### Finding the biaxial strain in the (001) plane at which Ti3N2O3 (Cmc2_1) reaches a target mean nearest-neighbour distance

For Ti3N2O3 (Cmc2_1), a mean nearest-neighbour distance of 1.9440 Å is wanted, within 0.0006 Å. The biaxial strain in the (001) plane that gives it is found from PBE calculations in Quantum ESPRESSO. No settings other than 0, +0.8, +1.6 and +2.4 % can be used for the runs.

The search is started at 0 %. The result is 1.9320 Å. +0.8 % is chosen next. The reason is that the current value is too low and stretching a crystal usually moves its atoms apart. The run at +0.8 % gives 1.9379 Å. The target is placed at about +1.63 % by a straight line through the last two runs. The run at +1.6 %, the nearest setting, gives 1.9411 Å. From a linear estimate, the target is expected near +2.32 %. So +2.4 % is used, as the closest setting. The result is 1.9437 Å. The tolerance is met, so no further runs are needed.

All runs described above are listed below in the order in which they were made.

| strain (%) | mean nearest-neighbour distance (Å) |
|---|---|
| 0 | 1.9320 |
| 0.8 | 1.9379 |
| 1.6 | 1.9411 |
| 2.4 | 1.9437 |